**The share of Ru replaced by Ir at which Ru (hcp) reaches a target lattice parameter c**

We sought the share of Ru replaced by Ir at which the lattice parameter c of Ru (hcp) reaches 4.3550 Å, within 0.0080 Å, using PBEsol calculations in the unnamed code. Calculations are available only at 0, 25, 50, 75 and 100 %.

At 0 %, the first calculation gave 4.2490 Å. The search began at an extreme setting. That run gave a value below the target. All remaining candidates therefore lie on one side. The next run, at 50 %, gives 4.3023 Å. Drawing a straight line through the last two results gives about 99 % for the target. The closest setting available, 100 %, gave 4.4098 Å. A linear estimate from the last two runs places the target near 75 %. We used the nearest available setting, 75 %, and obtained 4.3540 Å. This lies within the tolerance of the target value. No further runs are needed.

The table that follows reports each run in the order of calculation.

```
share replaced (%)   c (Å)
0                   4.2490
50                  4.3023
100                 4.4098
75                  4.3540
```